The target was a maximum zone-centre phonon frequency without LO shift of 232 cm⁻¹, with a tolerance of 7 cm⁻¹, and the candidates were 16 crystals that contain zinc. Each run used PET-MAD-S 1.6 in UPET 0.3.1 and covered a single candidate. Before any runs were made, the mean atomic mass of every candidate was available, and the table listed it.

| candidate | structure | mean atomic mass (u) |
|---|---|---|
| VZn2Al | P4/mmm | 52 |
| MgZn2Te2Se | P3m1 | 82 |
| Mg3ZnHg2Te6 | P3m1 | 109 |
| SrZnF4 | Cmc2_1 | 38 |
| ZnCdTeSe | R3m | 96 |
| ZnAgP | half-Heusler | 68 |
| ZnSnAs2 | I-42d | 83 |
| LuYZnOs | F-43m | 130 |
| Zn5Cd2Te7 | R3m | 103 |
| Zn4SbAs | P4mm | 76 |
| CdZnS2 | Pmc2_1 | 60 |
| Zn2InAgSe4 | Pm | 84 |
| Zn4PtTe4Se | P4mm | 105 |
| ZnS | P6_3mc | 49 |
| Zn3Te2Se | Imm2 | 88 |
| HfZn2 | cubic Laves | 103 |

The choice was guided by earlier results for crystals that contain zinc: among them, a higher mean atomic mass mostly came with a lower maximum zone-centre phonon frequency without LO shift. Starting with ZnCdTeSe, we found a maximum zone-centre phonon frequency without LO shift of 203 cm⁻¹. The last value fell short of the target, so Zn3Te2Se, with its lower mean atomic mass of 88 u, was calculated next, giving 210 cm⁻¹. Treating the last two results as lying on a straight line suggested a mean atomic mass of about 63 u, so CdZnS2, with 60 u, was calculated next, yielding 323 cm⁻¹. Drawing a straight line through the last two results, we estimated that the target lay at a mean atomic mass of about 83 u. The closest remaining candidate was ZnSnAs2 (83 u), which gave 236 cm⁻¹. With the value inside the tolerance around the target of 232 cm⁻¹, this crystal was the answer, found after four runs.